Using PBE in VASP 6.6.1, we determined the pressure required for the lattice parameter c of CaSn2PbO6 (P4/mmm) to equal 8.01 Å within 0.01 Å. Runs are available at 0, 4, 8, 12 and 16 GPa and at no other settings.

An initial calculation at 0 GPa returned 8.19 Å. It is known that pressure usually shortens the lattice parameters. With the current value too high, the search moved to 4 GPa, where the result was 8.12 Å. The last two results, joined by a straight line, point to about 10.3 GPa. A calculation at the nearest available setting, 12 GPa, gave 8.01 Å. With this value inside the tolerance, the search was concluded.